To find the biaxial strain in the (0001) plane that brings the minimum direct gap of Al2SbAs (R3m) to 0.415 eV (within 0.007 eV), I ran a series of PBE+D3 calculations with CP2K. You can't pick an arbitrary value here. Runs are possible only at -1.5, -0.75, 0, +0.75 and +1.5 %.

The first run, at 0 %, gives 0.459 eV. Too high, but a single run doesn't show the trend. A second run at -1.5 % gives 0.528 eV.

A straight line through the last two runs reaches the target at about +0.96 %. The nearest available setting is +0.75 %, which gives 0.419 eV. The result is within the tolerance around the target, which ends the search after three runs.